Matching a wanted Young's modulus within crystals of space group Cm that contain sulfur

We search 14 crystals of space group Cm that contain sulfur for a Young's modulus of 46 GPa, within 3 GPa. Each candidate is calculated in turn with PET-OMat-S in UPET.

The following table lists the formation energy of the candidates. All values come from earlier calculations.

| candidate | formation energy (eV/atom) |
|---|---|
| Zn2Cd9HgS12 | -0.623 |
| Cd4Te2SeS | -0.523 |
| Mg3Zn3Se5S | -0.977 |
| GaMo4Se4S4 | -0.674 |
| Sn4Te2SeS5 | -0.292 |
| Zn4CdTe2Se2S | -0.596 |
| GaCuHg2Se3S | -0.322 |
| Nb5TeSeS2 | -0.704 |
| Cd5HgTe5S | -0.421 |
| Ga2In2Te5S | -0.344 |
| Be3Cd3SeS5 | -0.703 |
| LiCrSeS | -0.925 |
| Mg2ZnHgS4 | -0.930 |
| CaCu2SnSe3S | -0.662 |

Earlier work on crystals of space group Cm that contain sulfur shows a trend. A higher formation energy mostly comes with a lower Young's modulus. The next candidate is chosen with this in mind.

1. First comes Mg2ZnHgS4. Its result is 56 GPa.
2. The result is too high. We turn to a higher formation energy and choose LiCrSeS (-0.925 eV/atom). It yields 78 GPa.
3. The result for LiCrSeS moved away from the target. This goes against the rule of thumb. So the formation energy is not all that counts. The search goes on. Since the result is too high, Nb5TeSeS2 comes next. Its formation energy of -0.704 eV/atom is higher. The calculation gives 156 GPa.
4. This result goes the wrong way. By the rule of thumb, Nb5TeSeS2 should have come closer. Clearly the formation energy is not the only factor. The search continues. Since the result is too high, GaCuHg2Se3S comes next. Its formation energy of -0.322 eV/atom is higher. The calculation gives 53 GPa.
5. A linear estimate from the last two results points to a formation energy near -0.296 eV/atom. The closest remaining candidate is Sn4Te2SeS5 (-0.292 eV/atom). Its result is 47 GPa.

The crystal matches the target within the tolerance. The search ends.